The task: find one of 13 crystals that contain tellurium whose effective hole mass is 0.432 mₑ, within 0.020 mₑ. We calculate candidates one by one with GLLB-SC in GPAW. PBE provides the relaxed structures. The calculations here start from them. For each candidate, earlier calculations provide the band gap. We list these values below.

| candidate | structure | band gap (eV) |
|---|---|---|
| Zn2CdHgTe4 | Cm | 0.740 |
| Mg3ZnTe4 | P-43m | 3.108 |
| Ga2CdTe4 | I-4 | 1.756 |
| Li2GeTeO6 | R3 | 3.441 |
| KNaTe2H2 | Pm | 4.500 |
| MgTe | zinc blende | 4.379 |
| Zn3Cd3TeSe3S2 | P31m | 1.744 |
| Zn4TeSe2S | Aem2 | 2.024 |
| ZnBeCdTe3 | P3m1 | 1.801 |
| GaTlTeSe | P4/mbm | 1.468 |
| MgCd2HgTe4 | Cm | 1.297 |
| MgTe | rock salt | 1.803 |
| Mg2CdHgTe4 | Cm | 1.791 |

Among crystals that contain tellurium, a larger band gap mostly goes with a larger effective hole mass, as earlier results show. This guides our next pick.

We start with Zn2CdHgTe4. The result is 0.160 mₑ. The value falls short. We choose MgCd2HgTe4, whose band gap of 1.297 eV is larger. The calculation yields 0.222 mₑ. A straight line through the two latest results points to a band gap near 3.184 eV. The remaining candidate closest to this is Mg3ZnTe4 (3.108 eV). The calculation yields 0.422 mₑ. That matches the target of 0.432 mₑ, and we stop here after three runs.